## Tuning the mean nearest-neighbour distance of In4Te3S3 (Cm) by biaxial strain in the (100) plane

At which biaxial strain in the (100) plane the mean nearest-neighbour distance of In4Te3S3 (Cm) reaches 2.6098 Å, within 0.0009 Å, is determined below by a series of PBE+D3(BJ) calculations in VASP. The available runs are restricted to the settings -3, -2, -1 and 0 %.

At 0 %, the first run yields 2.6200 Å. It is known that stretching a crystal usually moves its atoms apart. With the present value too high, the appropriate next setting is -1 %, and it gives 2.6164 Å. A linear estimate from the last two runs places the target near -2.8 %. The closest setting available, -3 %, yields 2.6029 Å. Drawing a straight line through the two most recent results gives about -2.0 % for the target. The run at -2 %, the nearest available setting, gives 2.6096 Å. The value is within the tolerance of the target, so the search stops here, after four runs in total.